This memo describes a search among 11 crystals of three elements for a crystal whose minimum direct gap is 3.867 eV, within 0.200 eV. Each candidate is calculated in turn with HSEsol in VASP 6.6.1. All calculations used structures that had been relaxed beforehand with PBEsol. The table below lists the mean atomic mass of each candidate, which is already known.

```
candidate	mean atomic mass (u)
ScAlO3 (R3c)	24
NaMgSb (P4/nmm)	56
SrTiO3 (R3m)	37
Mg6Se5S (P3m1)	48
YAlN2 (P4/mmm)	36
ZnBeS2 (P-4m2)	35
K2PtC2 (P-3m1)	59
CdPdP4 (Pc)	57
CsNaF2 (P4/mmm)	48
Pb4Se3S (P4/mmm)	137
Al4AsP3 (P-43m)	34
```

The selection is guided by a trend seen in earlier results for crystals of three elements: a higher mean atomic mass mostly comes with a smaller minimum direct gap.

First, Mg6Se5S is calculated, giving 3.623 eV. Since the value is too low, the next choice is SrTiO3, with a lower mean atomic mass of 37 u. The result is 3.784 eV. This is the crystal the search was looking for.